The task is to find the pressure at which Al2Fe4Co (R-3m) has a volume per atom of 11.094 Å³, to within 0.020 Å³. The volume per atom is calculated with PBEsol in VASP. Runs are possible at 0, 2, 4 and 6 GPa and at no other setting.

At 0 GPa, the first calculation gives 11.206 Å³. It is known that pressure lowers the volume per atom. Since the value so far is too high, this points the search toward 2 GPa, and that setting gives 11.084 Å³. The search is therefore complete after two runs, with the result within the tolerance. Interpolated between the runs, the value would equal 11.094 Å³ at about 1.84 GPa.